The task is to locate the number of layers at which SnSeS (P3m1) reaches a minimum direct gap of 1.77 eV, with a tolerance of 0.04 eV. Calculations were done with r2SCAN+D3(BJ) in VASP 6.6.1. Only the following settings can be checked: 1, 2, 3 and 5 layers.

A first calculation at 5 layers returns 0.91 eV.

The first run used the setting at one end of the range, and its value came out too low. Only settings on one side remain, so 2 layers is next. It gives 1.54 eV.

Not far enough yet. At 1 layer, one step further, the result is 1.75 eV.

The result meets the target (1.77 eV) within tolerance. Search complete.

Below is the complete list of runs, kept in the order they were performed.

```
layers  minimum direct gap (eV)
5                          0.91
2                          1.54
1                          1.75
```